### Finding the pressure that gives Ta3As5 (Pmmm) a chosen volume per atom

Using CP2K 2026.2 with PBEsol, runs at several values of the pressure are made until the volume per atom of Ta3As5 (Pmmm) is within 0.060 Å³ of 16.078 Å³. Runs are available only at the following settings: 0, 4, 8 and 12 GPa.

A first run at 12 GPa yields 15.759 Å³.

So far the result is too low. It is known that pressure lowers the volume per atom, which points the search toward 4 GPa. That run gives 16.454 Å³.

A linear estimate from the last two runs points to about 8.3 GPa. The run is made at 8 GPa, the nearest available setting, and yields 16.087 Å³.

The result lies within the tolerance, and the search is finished.